Among 9 films with (100) faces, we are looking for one whose work function is 5.844 eV, to within 0.060 eV. Each candidate is calculated in turn with LDA in GPAW 26.7.0. Earlier calculations provide the mean nearest-neighbour distance of every candidate, as listed here.

```
candidate        crystal structure                     film  mean nearest-neighbour distance (Å)
NiPtGe2(100)                Pmn2_1                    5.3 Å                                 2.35
CdGeTe2(100)                     –  12 Å, Cd at the surface                                 2.85
CuBiSeO(100)                P4/nmm                    5.8 Å                                 2.28
VO2(100)                  P4_2/mnm                    6.8 Å                                 1.79
Na2AlSi2Sn(100)                  –   8 Å, Sn at the surface                                 2.69
SrCaSi2(100)                     –   9 Å, Ca at the surface                                 2.75
Mn3P2Te(100)                     –   8 Å, Te at the surface                                 2.30
Nb2ReW3(100)                     –  10 Å, Re at the surface                                 2.63
BeGaAgS3(100)                  P-1                    4.9 Å                                 2.18
```

We can use what earlier results tell us about films with (100) faces. In these, the ones with a larger mean nearest-neighbour distance mostly have a smaller work function, and this steers the search.

We begin with NiPtGe2(100), which gives 4.843 eV. We are too low, which points to a crystal with a smaller mean nearest-neighbour distance. With 1.79 Å, VO2(100) fits, and it gives 5.876 eV. With that, this crystal meets the target of 5.844 eV, and no further candidates need checking.